The lattice parameter a of Hf3N2O3 (Cmcm) is to be brought to 4.0118 Å, within 0.0020 Å, by adjusting the pressure. Each setting is calculated with PET-OMat-S using UPET. Calculations are available only at the following settings: 0, 2, 4, 6 and 8 GPa.

At 0 GPa, the first run yields 4.0437 Å. The next run uses 2 GPa and gives 4.0325 Å. This choice follows from the value so far being too high, since pressure usually shortens the lattice parameters.

A linear estimate based on the last two runs gives about 5.7 GPa. Taking the nearest available setting, 6 GPa, the result is 4.0121 Å. That is close enough to 4.0118 Å, and no further runs are made. In total three runs were needed.